### Matching a wanted change in volume per atom for EuTiO3 (cubic perovskite) by adjusting the pressure

Question: at which pressure does the change in volume per atom of EuTiO3 (cubic perovskite) reach −2.758 %, within 0.200 %? We answer it with calculations using PBEsol in VASP. The available settings are 3, 6, 9 and 12 GPa. There are no runs at any other setting.

We start at 3 GPa. That gives −1.473 %. We started at one end of the settings and landed too high. So the search continues on the only side left, with 9 GPa, giving −4.145 %. A straight line through the last two runs reaches the target at about 5.9 GPa. The nearest available setting is 6 GPa, which gives −2.858 %. Inside the tolerance. The search finishes after three runs.